**A crystal with the wanted electronic permittivity among crystals of space group R3m**

Using PBEsol in VASP 6.6.1, we calculate the electronic permittivity of 11 crystals of space group R3m one by one until one reaches 6.11 within 0.20. Known minimum direct gap of the candidates, from earlier calculations:

| candidate | minimum direct gap (eV) |
|---|---|
| B5Sb2AsP2 | 1.32 |
| NbCu3Te3Se | 1.41 |
| YScN2 | 2.17 |
| ZnBeS2 | 3.20 |
| Al5As4P | 1.97 |
| ZrGe2SnO6 | 2.65 |
| SrTiO3 | 2.31 |
| HfGeO3 | 3.58 |
| ZrSnO3 | 2.67 |
| ScAl2InN4 | 2.37 |
| KCNO | 4.68 |

In earlier results for crystals of space group R3m, the electronic permittivity is mostly lower where the minimum direct gap is larger. This is used to pick candidates.

Run 1, HfGeO3: 4.93. This is too low, so next is a crystal with a smaller minimum direct gap: ZnBeS2, with 3.20 eV. It gives 5.71. A linear estimate from the last two results places the target near a minimum direct gap of 3.01 eV. The closest remaining candidate is ZrSnO3, at 2.67 eV, which gives 5.98. This is the crystal that was looked for, and the search ends.